Which of 10 crystals of space group P-4m2 has a basal-plane lattice thermal conductivity at 300 K of 39 W/(m K), within 3 W/(m K)? The basal-plane lattice thermal conductivity at 300 K is calculated for one candidate at a time with PBEsol in VASP 6.6.1.

As a starting point, the table below gives the transverse speed of sound of each candidate, taken from earlier calculations.

```
candidate  transverse speed of sound (km/s)
In2AsP                                  2.3
InAlSb2                                 2.2
Be2TeS                                  3.5
In2SbP                                  2.1
B2SbP                                   4.7
CdHgS2                                  1.6
MgCdTe2                                 1.6
MgCdSe2                                 1.8
TiSnC2                                  3.1
MgCdS2                                  2.2
```

For crystals of space group P-4m2, earlier results indicate that the basal-plane lattice thermal conductivity at 300 K is mostly higher when the transverse speed of sound is higher. The search makes use of this.

1. For MgCdSe2, the first candidate, the basal-plane lattice thermal conductivity at 300 K comes out as 7 W/(m K).
2. The result lies below the target. Moving to a higher transverse speed of sound, we calculate In2AsP (transverse speed of sound 2.3 km/s) and find 38 W/(m K).

This crystal matches the target of 39 W/(m K) within the tolerance and is the one that was looked for.